Which of these 13 films that contain gallium has an ionisation energy of 5.31 eV, within 0.03 eV? The ionisation energy is calculated with LDA in GPAW, one candidate at a time. All calculations start from structures that had already been relaxed with PBE.

From earlier calculations, the candidates have the following values of band gap.

```
candidate         crystal structure    film  band gap (eV)
GaSb(110)               zinc blende  11.0 Å           0.36
AlGaAsN(11-20)                 P3m1   7.1 Å           0.85
AlGaInAs3(11-20)               P3m1   4.2 Å           1.72
Ga2PN(11-20)                   P3m1   3.6 Å           2.20
GaInAsN(11-20)                 P3m1   5.6 Å           0.23
AlGa2P3(11-20)                 P3m1   7.8 Å           1.25
GaIn2AsP2(100)                 Imm2   8.3 Å           1.19
GaN(10-10)                 wurtzite   5.6 Å           1.83
AlGaSbAs(11-20)                 R3m  10.6 Å           0.53
GaP(10-10)                 wurtzite   6.7 Å           1.54
GaAlN2(11-20)                  P3m1   4.8 Å           1.50
Ga2SbP(100)                  Pmn2_1   8.3 Å           1.24
Ga3SbAs2(11-20)                P3m1  10.4 Å           0.60
```

The choice here is guided by earlier results for films that contain gallium, where a larger band gap has mostly come with a higher ionisation energy.

First up is AlGaSbAs(11-20), with a result of 5.07 eV. Too low. Moving to a larger band gap, the next choice is AlGaAsN(11-20) (0.85 eV), which yields 5.03 eV. The result for AlGaAsN(11-20) moved away from the target, against the rule of thumb, so the band gap is not all that counts. The search goes on. To bring the value up, a crystal with a larger band gap is needed. AlGa2P3(11-20), with a band gap of 1.25 eV, gives 5.70 eV. From a straight line through the last two points, the target corresponds to a band gap of roughly 1.02 eV. Among the remaining crystals, GaIn2AsP2(100) with 1.19 eV comes closest. It gives 5.31 eV. This is the crystal that was being looked for, so the search ends here.